### The in-plane stress of Si9Ge5 (R3m) as a function of biaxial strain in the (10-10) plane: search for the target value

The biaxial strain in the (10-10) plane at which the in-plane stress of Si9Ge5 (R3m) reaches 2.917 GPa within 0.600 GPa is sought. It is determined by Tersoff calculations with LAMMPS 22 Jul 2025. Results can be obtained at -3, -1.5, +1.5 and +3 % and at no intermediate or additional settings.

The first run, at +3 %, gives 5.083 GPa. It is known that more stretching needs more tensile stress. With the current value too high, -1.5 % was therefore chosen next, and -2.919 GPa was obtained. A straight line through the last two runs reaches the target at about +1.8 %. The nearest available setting is +1.5 %, which gives 2.671 GPa. With this, 2.917 GPa is matched within the tolerance after three runs, and the search is closed.

Listed below are all of the runs mentioned, in the order in which they were performed.

```
strain (%)  in-plane stress (GPa)
3                           5.083
-1.5                       -2.919
1.5                         2.671
```